Crystals that contain silver with a chosen band gap

The task is to find, among 12 crystals that contain silver, one with a band gap of 2.20 eV, within 0.07 eV. Candidates are calculated one by one with PBEsol+D3 in SIESTA.

Each candidate has a known formation energy from earlier work. The values are these:

| candidate | formation energy (eV/atom) |
|---|---|
| GaAg2BTe4 (I-4) | 0.037 |
| AlAgO2 (P6_3/mmc) | -2.187 |
| NaAg3C2O6 (P-3m1) | -0.971 |
| K2AgSbCl6 (Fm-3m) | -1.555 |
| NaAgCO3 (P6_3/mmc) | -1.278 |
| Na4Ag4Te2SeS (I4mm) | -0.578 |
| GaAgTeSe (I2_12_12_1) | -0.265 |
| Ag2SiF6 (Fm-3m) | -2.308 |
| AlAgS2 (I-42d) | -0.877 |
| CdAg2SnS4 (I-42m) | -0.424 |
| AlGaAg2O4 (P-6m2) | -1.812 |
| AgBiPCl (R3m) | -0.259 |

Earlier data on crystals that contain silver help here. Those with a higher formation energy tend to have a smaller band gap. So the formation energy points to the next candidate. AlAgO2 is calculated first. It gives 1.54 eV. Since the result is too low, the next candidate has a lower formation energy. This is Ag2SiF6, with -2.308 eV/atom. Its result: 2.23 eV. That is close enough to 2.20 eV. This crystal is the answer.